The search here runs through 11 crystals that contain yttrium, looking for a shear modulus of 54.6 GPa within 3.0 GPa. Each candidate is calculated in turn with PET-OMat-S, using UPET 0.3.1.

Each candidate's formation energy has been calculated before, and the values are listed below.

```
candidate,structure,formation energy (eV/atom)
GdYN2,P4/mmm,-1.7136
Y2AlGaNi8,Cmmm,-0.5086
Y2Re4GeSnC2,Amm2,-0.1537
YInN2,Cm,-0.7734
YPdC2,Amm2,-0.2341
YSc3In4N8,P3m1,-0.8176
HoY3N4,Pm-3m,-1.7933
YCd2Si2,P-3m1,-0.1826
CaYMg4,P-6m2,-0.0898
YVAl6,I4mm,-0.2618
YScAlN3,Pmmm,-1.4588
```

Previous results offer a hint for crystals that contain yttrium: where the formation energy is higher, the shear modulus is mostly lower.

1. A calculation for Y2AlGaNi8 opens the search and yields 68.1 GPa.
2. Since the value is above the target, YVAl6 follows, its formation energy of −0.2618 eV/atom being higher. It returns 59.1 GPa.
3. Joining the last two results with a straight line points to a formation energy of roughly −0.1384 eV/atom. That makes Y2Re4GeSnC2, with −0.1537 eV/atom, the next choice. It returns 53.0 GPa.

That matches the target of 54.6 GPa, so this crystal is the one sought.